### Crystals of space group Cm that contain nitrogen: selection by band gap

Which of 14 crystals of space group Cm that contain nitrogen has a band gap of 2.726 eV, within 0.100 eV? Candidates are calculated one by one with WC in GPAW. These calculations start from structures relaxed with PBE.

Known mean atomic mass for each candidate:

| candidate | mean atomic mass (u) |
|---|---|
| In4As2PN | 81.76 |
| SiGeSN2 | 32.16 |
| Al3Ga3As2N4 | 41.33 |
| Ga2InBN4 | 40.14 |
| YAlGaN3 | 37.94 |
| Al4In4P7N | 49.88 |
| Ga2InN3 | 49.38 |
| AlGa3In2N6 | 45.82 |
| YGa2InN4 | 49.90 |
| HfMo2N3 | 68.74 |
| Al4Ga4P7N | 38.60 |
| Zr3HfC2N2 | 63.02 |
| Si2Ge2SN4O | 30.55 |
| TaNb2N3 | 68.13 |

The choice follows a trend seen before in crystals of space group Cm that contain nitrogen. A higher mean atomic mass there mostly means a smaller band gap.

First candidate: Zr3HfC2N2. Band gap: 0.000 eV.

Result too low. Next candidate Si2Ge2SN4O, mean atomic mass 30.55 u, lower than before. Result 3.250 eV.

Linear estimate: mean atomic mass near 35.79 u. YAlGaN3, at 37.94 u, is nearest among those left and gives 2.349 eV.

Straight-line estimate for mean atomic mass: 34.85 u. Of the remaining crystals, SiGeSN2 (32.16 u) comes closest. Result 2.788 eV.

Target met. This crystal ends the search after four runs.